Searching crystals of space group Pmmm that contain oxygen for a given net spin moment per atom

Among 11 crystals of space group Pmmm that contain oxygen, we look for one with a net spin moment per atom of 0.138 μB ± 0.008 μB. Candidates are calculated one by one with PBEsol in the unnamed code.

Known volumes per atom of the candidates, from earlier calculations:

| candidate | volume per atom (Å³) |
|---|---|
| HfNbVIrO8 | 11.1 |
| Sr2MnAlO5F | 10.9 |
| Sr2MnGaO5F | 11.3 |
| HfTiV2O8 | 10.6 |
| HfTiNbVO8 | 11.1 |
| Ti2NbVO8 | 10.6 |
| Sr2ScMnO5F | 12.2 |
| Ba2SmCu3O7 | 13.1 |
| NbVIr2O8 | 10.7 |
| Sr2MnInO5F | 12.8 |
| HfNbVWO8 | 11.4 |

Earlier results for crystals of space group Pmmm that contain oxygen show that those with a larger volume per atom mostly have a larger net spin moment per atom. This guides the choice. For Ba2SmCu3O7, the first candidate, the net spin moment per atom is 0.348 μB. The value exceeds the target, so the choice moves to a smaller volume per atom. Sr2MnGaO5F (11.3 Å³) gives 0.300 μB. Too high, so next a crystal with a smaller volume per atom: Ti2NbVO8, at 10.6 Å³. It gives 0.135 μB. This matches the target of 0.138 μB, so this crystal is the one sought. The search ends after three runs.